Calculations with vdW-DF, run in SIESTA, are used to find the pressure that gives AsCl3 (R-3) a band gap of 2.84 eV within 0.02 eV. Runs can be carried out at the following settings only: 0, 1.5, 3 and 6 GPa.

At 3 GPa, the first calculation yields 3.02 eV. This is too high. One run does not show which direction to take, so a second run is made at 1.5 GPa. It gives 3.13 eV. A linear estimate through the two latest runs gives about 5.5 GPa. The run at the nearest setting, 6 GPa, yields 2.85 eV. The target is 2.84 eV, and this result falls within the tolerance. The search ends after three runs.

The runs described above are tabulated here in chronological order.

| pressure (GPa) | band gap (eV) |
|---|---|
| 3 | 3.02 |
| 1.5 | 3.13 |
| 6 | 2.85 |